Goal: a density of states near the Fermi level of 0.580 states/eV per atom, within 0.007 states/eV per atom, among 8 crystals that contain rhenium. One candidate per run, calculated with vdW-DF-cx in SIESTA 5.4.2. Earlier calculations give the mean nearest-neighbour distance of each candidate:

| candidate | structure | mean nearest-neighbour distance (Å) |
|---|---|---|
| PtReTe2Se2 | Pm | 2.5813 |
| Na2ReMoO6 | R-3 | 2.0602 |
| ReWTe4 | P-6m2 | 2.7305 |
| ReMoS4 | Cm | 2.3959 |
| ReMoS4 | Pm | 2.3959 |
| TaReWP3 | Cm | 2.4510 |
| CoRe6Mo | P-6m2 | 2.6855 |
| ReMoSe4 | P-6m2 | 2.5466 |

The choice is guided by earlier results for crystals that contain rhenium: a larger mean nearest-neighbour distance there mostly comes with a higher density of states near the Fermi level.

ReMoS4 (Pm) comes first and gives 0.475 states/eV per atom. The result lies below the target, so the search moves to a larger mean nearest-neighbour distance. ReMoSe4, at 2.5466 Å, gives 0.584 states/eV per atom. This is the crystal being looked for. The search ends after two runs.